Which of 10 films with (110) faces has an ionisation energy of 5.5 eV, within 0.1 eV? The ionisation energy is calculated for one candidate at a time. The calculations use r2SCAN in GPAW. The geometries were not relaxed in this step. They had been relaxed with PBEsol before. For each candidate, the band gap has already been calculated. The values are collected below.

| candidate | crystal structure | film | band gap (eV) |
|---|---|---|---|
| GaCuSe2(110) | I-42d | 3.9 Å | 2.1 |
| RbBr(110) | rock salt | 19.4 Å | 4.5 |
| CdGeAs2(110) | I-42d | 12.6 Å | 0.8 |
| Cd2TeSe(110) | – | 9 Å, Se at the surface | 1.6 |
| BP(110) | zinc blende | 19.2 Å | 0.6 |
| Ga2BiSb(110) | – | 9 Å, Sb at the surface | 0.5 |
| CsCl(110) | CsCl type | 17.2 Å | 5.3 |
| GaP(110) | – | 10 Å, P at the surface | 1.2 |
| Cs2Ga2Br3Cl3(110) | Fmm2 | 11.3 Å | 1.1 |
| BiVO4(110) | I4_1/amd | 10.3 Å | 2.8 |

Earlier results for films with (110) faces show a trend. Those with a larger band gap mostly have a higher ionisation energy. This guides the choice.

The first calculation is for GaCuSe2(110). It gives an ionisation energy of 5.7 eV. Too high. The next candidate needs a smaller band gap. That is Cd2TeSe(110), at 1.6 eV. Its result is 5.7 eV. The value is too high. The next crystal, GaP(110), has a smaller band gap: 1.2 eV. It gives 5.6 eV. This crystal meets the target of 5.5 eV. The search is complete.